### Which of the crystals that contain zinc reaches the wanted minimum direct gap

This section follows a search through 9 crystals that contain zinc for a minimum direct gap of 1.081 eV, with a tolerance of 0.060 eV, where each candidate was calculated in turn with PBEsol in GPAW.

The table below lists the mean nearest-neighbour distance of each candidate, as known from earlier calculations.

| candidate | mean nearest-neighbour distance (Å) |
|---|---|
| MgZnCd2S4 (Cm) | 2.402 |
| ZnS (P4_2/mnm) | 2.295 |
| Zn2BeTeSe2 (P3m1) | 2.363 |
| ZnSiO3 (R3m) | 1.794 |
| MgZn5O6 (R3) | 1.969 |
| Zn8Te7Se (Pmm2) | 2.577 |
| Zn2CdTe3 (P3m1) | 2.654 |
| Zn2CdTeSe2 (P3m1) | 2.490 |
| V2ZnO6 (C2/m) | 1.742 |

Since earlier results for crystals that contain zinc mostly pair a larger mean nearest-neighbour distance with a smaller minimum direct gap, candidates were chosen with this in mind.

Zn2CdTe3 is taken first, and its minimum direct gap comes to 0.846 eV.

As the result falls short of the target, Zn8Te7Se, with a smaller mean nearest-neighbour distance of 2.577 Å, is calculated next and gives 1.029 eV.

That matches 1.081 eV within the tolerance, so this crystal is the one being looked for.